The aim is to find which of 9 crystals of space group P31m that contain phosphorus has a maximum zone-centre phonon frequency without LO shift of 323.2 cm⁻¹, to within 10.0 cm⁻¹. The maximum zone-centre phonon frequency without LO shift is calculated with PBE in the unnamed code, one candidate at a time.

The following table lists the mean nearest-neighbour distance of the candidates, drawn from calculations carried out earlier.

| candidate | mean nearest-neighbour distance (Å) |
|---|---|
| GaIn5P6 | 2.498 |
| Ga6Sb3As2P | 2.503 |
| Al6Sb3As2P | 2.502 |
| GaB5P6 | 2.007 |
| In6Sb3As2P | 2.693 |
| Al6As3P2N | 2.215 |
| Al5GaP6 | 2.382 |
| In6SbAs2P3 | 2.628 |
| In6As3P2N | 2.445 |

In earlier results for crystals of space group P31m that contain phosphorus, a lower maximum zone-centre phonon frequency without LO shift was mostly found where the mean nearest-neighbour distance was larger. This relation, limited to crystals of space group P31m that contain phosphorus, is used to select candidates.

The first calculation, for In6SbAs2P3, yields 292.1 cm⁻¹.

Since the result falls short of the target, Al6Sb3As2P is chosen next for its smaller mean nearest-neighbour distance of 2.502 Å. Its value is 389.0 cm⁻¹.

Since the result exceeds the target, Ga6Sb3As2P is chosen next for its larger mean nearest-neighbour distance of 2.503 Å. Its value is 323.4 cm⁻¹.

The search therefore ends here, after three runs, with this crystal as the answer.